## On the strain along [100] under uniaxial stress required for a prescribed density of Ge3SnPb2 (I-4m2)

The question addressed here is at which strain along [100] under uniaxial stress the density of Ge3SnPb2 (I-4m2) reaches 6.567 g/cm³, within 0.007 g/cm³. It is answered by PET-MAD-S 1.6 calculations in UPET. Only the settings 0, +1.5, +3 and +4.5 % are accessible to the calculations.

The initial run is made at 0 % and yields 6.666 g/cm³.

The current value is too high. It is known that stretching a crystal usually lowers its density. The search therefore moves to +3 %, which yields 6.590 g/cm³.

From a linear estimate based on the last two runs, the target lies at about +3.9 %. The next run is therefore made at +4.5 %, the nearest available setting, and gives 6.553 g/cm³.

No available setting meets the tolerance. The neighbouring settings +3 % and +4.5 % bracket the target of 6.567 g/cm³, and of these +4.5 % comes closest, with 6.553 g/cm³. Interpolating linearly between them gives an estimate of about +3.9 %.

A complete record of the runs described above, in the order in which they were made, is given in the following table.

```
strain (%)  density (g/cm³)
0                     6.666
3                     6.590
4.5                   6.553
```